## Searching crystals that contain zirconium for a given mean nearest-neighbour distance

Consider 11 crystals that contain zirconium. Using r2SCAN+rVV10 in the unnamed code, we calculate the mean nearest-neighbour distance candidate by candidate until one reaches 2.13 Å within 0.03 Å. We begin with the mean atomic mass, already known for each candidate and collected in the table.

```
candidate,mean atomic mass (u)
ZrWTe2S2 (P-6m2),99.1
ZrNbTe2S2 (P-6m2),83.9
ZrTiPb2O6 (I4mm),64.9
ZrSi2C3 (P3m1),30.6
ZrSnTe4 (P-3m1),120.1
ZrTiCo2Sb2 (P-4m2),83.4
ZrHf2Pb3O9 (P-3m1),80.9
BaSrZrSnO6 (F-43m),53.1
MgZrGe2O5 (P3m1),37.9
ZrHf3S8 (P-3m1),73.6
ZrSnPb2O6 (Fm-3m),72.0
```

Earlier results give a useful hint here. For crystals that contain zirconium, a higher mean atomic mass mostly goes together with a larger mean nearest-neighbour distance, so we can use the mean atomic mass of each candidate to guide the choice.

The search opens with ZrHf3S8, whose mean nearest-neighbour distance is 2.55 Å.

Since the result is too high, we choose MgZrGe2O5, whose mean atomic mass of 37.9 u is lower. The calculation gives 2.02 Å.

A straight line through the last two results puts the target at a mean atomic mass of about 45.3 u. Of the candidates left, BaSrZrSnO6 comes nearest with 53.1 u, and it gives 2.22 Å.

We now check whether any candidate remains worth computing. The results collected so far, interpreted through the rule that guided the search, indicate that the wanted crystal has a mean atomic mass between 37.9 u and 53.1 u. Among the untried candidates there is none with a mean atomic mass in that range, so the search for 2.13 Å ends here after three runs. The closest value we reached was 2.22 Å, belonging to BaSrZrSnO6.